We look for the pressure at which the density of AlFePtRh (Pmmm) reaches 11.861 g/cm³ within 0.010 g/cm³, and answer this with PBEsol calculations in VASP 6.6.1. Calculations are possible at 0, 1.5, 3 and 4.5 GPa and at no intermediate or further settings.

The first run, at 0 GPa, gives 11.704 g/cm³. The value so far is too low. Since pressure raises the density, the next run moves to 1.5 GPa, which gives 11.786 g/cm³. The last two runs, joined by a straight line, point to about 2.9 GPa. At 3 GPa, the nearest available setting, the result is 11.864 g/cm³. The value falls within the tolerance, and the search concludes here.